Here we search for one setting. What pressure brings the minimum direct gap of Cd2GeSnO6 (R3) to 1.461 eV? We accept any result within 0.040 eV. The runs use VASP 6.6.1 with r2SCAN. Keep in mind where the structures come from. They were relaxed earlier with PBE. We can only run the calculation at a fixed set of settings. These are 0, 4, 8, 12 and 16 GPa.

We begin with a run at 0 GPa. It returns 1.217 eV.

The first run sat at the edge of the available settings. Its result was too low, so every remaining candidate lies on one side. We try 8 GPa and get 1.643 eV.

Fit a straight line to the last two points. The target falls at roughly 4.6 GPa. So we run at 4 GPa, the nearest setting. We get 1.438 eV.

The result lies within the tolerance. The search is over after three runs.